Choosing the pressure at which In2Se3 (P6_1) attains a required minimum direct gap

At which pressure does the minimum direct gap of In2Se3 (P6_1) reach 0.809 eV, to within 0.006 eV? Calculations with LDA in Quantum ESPRESSO 7.5 are used to find out. A run may be requested at 0, 0.5, 1, 1.5 and 2 GPa, but not at any other setting.

The search starts at 1.5 GPa. The result there is 0.746 eV. The value is too low. A single run cannot tell us in which direction to move, so we try 0.5 GPa next, which gives 0.811 eV. The value lies inside the tolerance, so the search finishes with two runs.